The target is a minimum direct gap of 0.90 eV for PtS2 (CdI2 type), with a tolerance of 0.05 eV. The setting varied is the number of layers. Each run uses LDA in GPAW. Structural relaxation was done separately, using PBE+D3(BJ). The set of possible settings was limited to 1, 2, 3 and 4 layers.

The starting point is 3 layers. It gives 1.03 eV. The target is lower than this. A second point at 4 layers is taken to find the direction. It returns 0.91 eV. This value meets the target of 0.90 eV within the tolerance. The search is complete.